Which of 12 crystals of space group R-3m that contain oxygen has a band gap of 1.08 eV, within 0.07 eV? The band gap is calculated with r2SCAN+rVV10 in the unnamed code, one candidate at a time. Known mean nearest-neighbour distances of the candidates, from earlier calculations:

```
candidate   mean nearest-neighbour distance (Å)
GaAgO2                                   2.0139
PdIrO2                                   2.0143
PbAs2Te2O2                               2.5714
Mg3ZnO4                                  2.0985
Cu3AgO2                                  1.8846
InAgO2                                   2.1002
CoPtO2                                   1.9154
CoNiO2                                   1.8251
MnO                                      2.1995
CoPdO2                                   1.9139
PdRhO2                                   1.9988
AgAu3O2                                  2.0557
```

For crystals of space group R-3m that contain oxygen, earlier results link a larger mean nearest-neighbour distance mostly to a larger band gap. The next candidate is picked accordingly.

The first run, for CoPdO2, gives 0.00 eV.

Too low, hence Mg3ZnO4, with mean nearest-neighbour distance 2.0985 Å, which is larger. It gives 4.14 eV.

A straight line through the last two results puts the target at a mean nearest-neighbour distance of about 1.9621 Å. Nearest among those left is PdRhO2 (1.9988 Å), which gives 0.00 eV.

The last two results, joined by a straight line, point to a mean nearest-neighbour distance near 2.0248 Å. PdIrO2, at 2.0143 Å, comes nearest and gives 0.00 eV.

Below the target, so a larger mean nearest-neighbour distance is needed: AgAu3O2, at 2.0557 Å, gives 1.12 eV.

This is the crystal sought. The search took five runs.